## A worked search through crystals of space group P-6m2 for a given Debye temperature

The question is which of 12 crystals of space group P-6m2 has a Debye temperature of 326.8 K, within 10.0 K. It is answered by calculating the Debye temperature of the candidates one by one, with MACE-MPA-0 in MACE.

For each candidate, the mean nearest-neighbour distance has been calculated before. The values are as follows.

```
candidate   mean nearest-neighbour distance (Å)
LuSc2AlO6                                2.0201
NiAgIr6                                  2.6897
LiCo6B4                                  2.1044
TaNb4N5                                  2.2262
Mn6AuIr                                  2.5674
InNi3Bi                                  2.5416
CoNiPd                                   2.4560
Co6WMo                                   2.4926
ZrFe6SiGe5                               2.4829
AgSn3                                    3.1139
ZnIn2SiO6                                1.9208
Mn2Co2SiGe                               2.3806
```

The choice of candidates can be guided by earlier results for crystals of space group P-6m2. In those, the Debye temperature was mostly lower when the mean nearest-neighbour distance was larger. To begin with, the Debye temperature of LiCo6B4 is calculated. It is 612.7 K. The value is too high. The next candidate is therefore NiAgIr6, whose mean nearest-neighbour distance of 2.6897 Å is larger, and 315.5 K is found for it. A linear estimate from the last two results gives a mean nearest-neighbour distance of about 2.6674 Å for the target. Among those left, Mn6AuIr is nearest with 2.5674 Å. It gives 333.1 K. This crystal is therefore the one that was looked for, and the search is complete.